**Screening crystals that contain cobalt for a target longitudinal speed of sound**

Which of 14 crystals that contain cobalt has a longitudinal speed of sound of 4.77 km/s, within 0.08 km/s? The longitudinal speed of sound is calculated for one candidate at a time with PET-OMat-S in UPET. The table below gives the known mean atomic mass for every candidate.

<table>
<tr><th>candidate</th><th>mean atomic mass (u)</th></tr>
<tr><td>MnFeCo3Pd3 (P4mm)</td><td>75.86</td></tr>
<tr><td>CoNiRu2 (P-6m2)</td><td>79.94</td></tr>
<tr><td>CoNi2Cu2 (I4/mmm)</td><td>60.68</td></tr>
<tr><td>Fe2Co3Ag3 (P4mm)</td><td>76.51</td></tr>
<tr><td>TiNbCoRu (P4mm)</td><td>75.19</td></tr>
<tr><td>NbV5CoRh (Pmm2)</td><td>63.68</td></tr>
<tr><td>FeCo2Pt3 (C2/m)</td><td>126.49</td></tr>
<tr><td>CoRhRu (Imm2)</td><td>87.64</td></tr>
<tr><td>Co3Pd2Pt2 (I4/mmm)</td><td>111.40</td></tr>
<tr><td>TiCo6Si5Ge (P-6m2)</td><td>47.27</td></tr>
<tr><td>CoNiPt (Imm2)</td><td>104.24</td></tr>
<tr><td>TiAlCoRh (P4mm)</td><td>59.17</td></tr>
<tr><td>Co2Ni4Pt3 (C2/m)</td><td>104.21</td></tr>
<tr><td>Co5Ni4Ag (P3m1)</td><td>63.73</td></tr>
</table>

Among crystals that contain cobalt, a higher mean atomic mass has in earlier results mostly gone together with a lower longitudinal speed of sound. The search makes use of this tendency.

For the first candidate, Co3Pd2Pt2, the longitudinal speed of sound comes out as 4.63 km/s.

Being too low, the last result points to a lower mean atomic mass. Co2Ni4Pt3, with 104.21 u, is calculated next and gives 4.75 km/s.

This crystal therefore meets the requirement, and the search concludes after two runs.